Goal: the biaxial strain in the (110) plane where FeCoMo4B4 (P4/m)'s mean nearest-neighbour distance comes to 2.1202 Å, within 0.0004 Å. Calculations are done with MACE-MPA-0 in MACE 0.3.16. The choice of setting is limited to -2, -1, 0, +1 and +2 %.

At 0 %, the first run gives 2.1160 Å.

The current value is too low. Physics tells us that stretching a crystal usually moves its atoms apart. This points to +2 %, which gives 2.1209 Å.

Between 0 % and +2 % the target is crossed. The next setting is +1 %. It gives 2.1189 Å.

The search ends without a match. 2.1202 Å falls between the results of the neighbouring settings +1 % and +2 %, but neither is within the tolerance. The closest is +2 %, at 2.1209 Å. Interpolating in a straight line gives about +1.7 %.